This search targets a band gap of 1.737 eV (within 0.090 eV) among 10 films that contain cadmium. I calculate candidates one by one with PBEsol in the unnamed plane-wave code.

From earlier calculations, I have the following values of mean nearest-neighbour distance for the candidates.

<table>
<tr><th>candidate</th><th>crystal structure</th><th>film</th><th>mean nearest-neighbour distance (Å)</th></tr>
<tr><td>CdSiN2(010)</td><td>Pna2_1</td><td>10.0 Å</td><td>1.8358</td></tr>
<tr><td>CdHg2Se2S(100)</td><td>Cmc2_1</td><td>12.8 Å</td><td>2.5581</td></tr>
<tr><td>CdAg2SiS4(100)</td><td>I-42m</td><td>5.5 Å</td><td>2.2324</td></tr>
<tr><td>NaCdSb(010)</td><td>Pnma</td><td>11.8 Å</td><td>2.9459</td></tr>
<tr><td>Be3CdSeS3(11-20)</td><td>R3m</td><td>7.2 Å</td><td>2.1285</td></tr>
<tr><td>Mg2CdSe3(010)</td><td>Cc</td><td>12.7 Å</td><td>2.5477</td></tr>
<tr><td>Mg2Zn2CdS5(11-20)</td><td>R3m</td><td>5.9 Å</td><td>2.3273</td></tr>
<tr><td>Mg3Zn2CdO6(10-10)</td><td>P31m</td><td>10.0 Å</td><td>1.9438</td></tr>
<tr><td>CsCd4As3(11-20)</td><td>R-3m</td><td>9.0 Å</td><td>2.7616</td></tr>
<tr><td>Cd2TeSe(11-20)</td><td>P3m1</td><td>6.7 Å</td><td>2.6346</td></tr>
</table>

I guide the selection by a trend seen in earlier results for films that contain cadmium: a larger mean nearest-neighbour distance mostly comes with a smaller band gap.

1. The first candidate is Mg2Zn2CdS5(11-20), for which I obtain 2.558 eV.
2. Since the value is too high, the next candidate should have a larger mean nearest-neighbour distance. I take Cd2TeSe(11-20) (2.6346 Å), which yields 1.720 eV.

This crystal is the one sought, as its value is close enough to 1.737 eV to meet the tolerance.